# The pressure at which HfTi4N5 (Immm) reaches a chosen lattice parameter a

The question is which pressure gives HfTi4N5 (Immm) a lattice parameter a of 3.051 Å, to within 0.002 Å, and it is answered by MACE-MPA-0 calculations in MACE 0.3.16. Calculations are available only at 0, 2, 4 and 8 GPa, so the answer has to be chosen from among these settings.

The search opens with a run at 0 GPa, which gives 3.068 Å.

As the value we have is too high, we use the fact that pressure usually shortens the lattice parameters to decide where to go next. This points to 2 GPa, for which the calculation gives 3.059 Å.

A straight line through the last two runs reaches the target at about 3.8 GPa. The nearest available setting is 4 GPa, which gives 3.051 Å.

The result agrees with 3.051 Å to within the tolerance, and no further runs are needed.